Among 8 crystals of space group Pnma that contain selenium, we look for one with a band gap of 0.33 eV, within 0.02 eV. The band gap is calculated with PBE+D3(BJ) using GPAW, for one candidate after another. The mean atomic mass is already known for every candidate and is listed in the table below.

| candidate | mean atomic mass (u) |
|---|---|
| MoTeSe | 100.84 |
| P2Se3 | 59.77 |
| Bi2Se3 | 130.97 |
| WTeSe | 130.14 |
| As2Se3 | 77.35 |
| BiSbSe3 | 113.53 |
| SbSeI | 109.21 |
| In2Se3 | 93.31 |

Since earlier results for crystals of space group Pnma that contain selenium show that a higher mean atomic mass mostly goes with a larger band gap, we can use the mean atomic mass to guide the choice.

The search starts with In2Se3, which gives 0.81 eV. This is too high, so a crystal with a lower mean atomic mass comes next: P2Se3, with 59.77 u. It gives 0.33 eV. Since the result lies within the tolerance of the target, this is the crystal we were searching for.